Which strain along [0001] under uniaxial stress gives CaBe2As2 (P-3m1) the wanted transverse strain

At which strain along [0001] under uniaxial stress does the transverse strain of CaBe2As2 (P-3m1) reach -0.32 %, within 0.04 %? We answer this with r2SCAN calculations in GPAW. The available runs cover -2, -1, +1 and +2 % and no other settings.

The first run, at +1 %, gives -0.17 %.

Because a crystal that is stretched in one direction usually shrinks across it, a result that is too high points to +2 % as the next setting. That run gives -0.33 %.

This value falls within the tolerance, and the search concludes.

Between the runs, exactly -0.32 % corresponds to about +1.94 % by interpolation.